Sought: one of 12 crystals of space group Cmmm with a Young's modulus of 260 GPa, within 6 GPa. Candidates are calculated one at a time with HSE06 in the unnamed plane-wave code. The table gives the mean nearest-neighbour distance of every candidate from earlier calculations.

```
candidate,mean nearest-neighbour distance (Å)
VSnO4,1.936
Al4Ni3Ag,2.525
Zn2CdCo6Si3,2.370
CoIr2Sn3,2.656
HfTi2N,2.102
Co2IrSn3,2.612
HfSnO4,2.067
InMoO4,1.967
ScWO4,1.965
La4TeSO4,2.588
GaMoO4,1.927
ZrTaCo4Si4,2.319
```

Among crystals of space group Cmmm, those with a larger mean nearest-neighbour distance have mostly had a lower Young's modulus in earlier results, and the search uses this.

For GaMoO4, the first candidate, the Young's modulus is 322 GPa.

This is too high, so the next candidate has a larger mean nearest-neighbour distance: HfSnO4, with 2.067 Å. It gives 272 GPa.

The last two results, joined by a straight line, suggest a mean nearest-neighbour distance of about 2.101 Å. The nearest candidate still available is HfTi2N at 2.102 Å. It gives 272 GPa.

The value lies above the target, so Zn2CdCo6Si3 is chosen for its larger mean nearest-neighbour distance, 2.370 Å. It yields 257 GPa.

The result is within the tolerance. This crystal is the one sought, found after four runs.